Runs with PBEsol in Quantum ESPRESSO search for the biaxial strain in the (111) plane that brings the birefringence of C (diamond) to 0.011, within 0.003. The available settings are -1, -0.5, 0, +0.5 and +1 %, and nothing in between can be run.

Starting at 0 % yields 0.000. Too low so far. With a single point the direction is unknown, so +1 % is tried next, giving -0.025. The last two results, joined by a straight line, point to about −0.44 %. At −0.5 %, the closest setting, the value is 0.012. This lies within the tolerance. Done in three runs.